The question is at which share of Ge replaced by Si the volume per atom of LaNi2Ge2 (Fmmm) reaches 17.340 Å³. A tolerance of 0.060 Å³ is allowed. Calculations with PET-OMat-S in UPET answer it. We can run the calculation at 0, 25, 50, 75 and 100 %, and at no other setting.

The first run is at 0 %. It gives 17.522 Å³. An extreme setting was tried first. The value there is too high. Only one direction is left open. Setting 50 % is run next. It yields 16.921 Å³. A linear estimate puts the target at about 15 %. The closest setting we can use is 25 %. This yields 17.231 Å³. The settings 0 % and 25 % are neighbours. The target 17.340 Å³ lies between their results. Neither result is within the tolerance. The closest is 25 %, with 17.231 Å³. A straight line between the two results reaches the target at about 16 %.